12 crystals of space group P-31m. Looking for a density of states near the Fermi level of 0.36 states/eV per atom (within 0.04 states/eV per atom). One calculation per candidate, LDA in SIESTA 5.4.2. Structures were relaxed beforehand with a different method, r2SCAN. Known mean atomic mass for each candidate:

```
candidate  mean atomic mass (u)
W2N                         127
Mo2N                         69
Mo2C                         68
Cr2N                         39
Mn2N                         41
Y6O                          78
Ta2N                        125
W2C                         127
Ta2C                        125
Nb2C                         66
Sc6O                         41
Ti6O                         43
```

We pick using a trend seen before in crystals of space group P-31m. Those with a higher mean atomic mass mostly have a lower density of states near the Fermi level. The trend is not assumed beyond crystals of space group P-31m.

1. Run 1 is Mo2N. Its density of states near the Fermi level comes out at 0.65 states/eV per atom.
2. The value is too high. With a higher mean atomic mass of 125 u, Ta2N is next and gives 0.36 states/eV per atom.

So this crystal meets the target of 0.36 states/eV per atom. Search finished after two runs.